## Which strain along [110] under uniaxial stress gives GaSb (zinc blende) the wanted volume per atom

Search log for GaSb (zinc blende): which strain along [110] under uniaxial stress gives a volume per atom of 30.61 Å³, with a tolerance of 0.03 Å³? Each point is a PBE calculation in CP2K 2026.2. Available settings for the runs: 0, +1, +2 and +3 %, and no others.

A first run is made at 0 % and gives 30.29 Å³. With the value too low and the fact that stretching a crystal usually gives it more volume, +2 % is the next setting to run. It yields 30.62 Å³. This meets the tolerance. Search finished.